Among 15 crystals that contain silver, one is sought whose volume per atom equals 17.0 Å³ within 0.4 Å³. Each candidate is calculated in turn with PBE in the unnamed plane-wave code.

The mean atomic mass of each candidate is already known and is listed in the table below.

```
candidate     structure  mean atomic mass (u)
Al8Cu4AgIr3          Cm                  72.2
Co10Ag3Pd            Pm                  72.8
In2NiCuAg4         Pmm2                  97.9
NiCu2Ag           F-43m                  73.4
CoAgPdPt           Pmmm                 117.1
CuAg5Sn2           Immm                 105.0
TiAl2CoAg2         Amm2                  62.8
NaCuAg2I4         P-42m                 101.2
Ag6BiSb           P-6m2                 122.2
AlGaCo2Ag2O6       Pmm2                  43.9
TaAgO3             Cmcm                  67.4
In2AgAu6Pd         P3m1                 162.6
NiCuAg4Ge2         Pmm2                  87.4
Li2MgZnAg4         R-3m                  66.9
InNi2Ag          P4/mmm                  85.0
```

In earlier results for crystals that contain silver, those with a higher mean atomic mass mostly had a larger volume per atom. The search relies on this trend when choosing candidates.

1. The search begins with NiCuAg4Ge2, and the calculation gives 16.1 Å³.
2. Since the result is below the target, a crystal with a higher mean atomic mass is chosen next. This is In2NiCuAg4, whose mean atomic mass is 97.9 u, and its result is 17.2 Å³.

This is close enough to the target of 17.0 Å³, and the search among the crystals ends here.